## Search over biaxial strain in the (0001) plane for a target volume per atom in Hf5CN4 (R-3m)

At which biaxial strain in the (0001) plane does Hf5CN4 (R-3m) attain a volume per atom of 11.57 Å³, within 0.02 Å³? The question was addressed by a series of PBE calculations in VASP. Runs can be carried out at -2.4, -1.6, -0.8 and 0 % and at no other settings.

At 0 %, the first calculation yielded 11.85 Å³. As the result is too high and stretching a crystal usually gives it more volume, the search was moved accordingly. With -1.6 %, 11.62 Å³ was obtained. The step was too small. A run further along, at -2.4 %, resulted in 11.50 Å³. Neither -2.4 % nor -1.6 % gives a result within the tolerance of the target, although 11.57 Å³ lies between the two. No further settings are available between them. The best result is 11.62 Å³, obtained with -1.6 %, and the target corresponds to about -1.93 % on a straight line between the two results.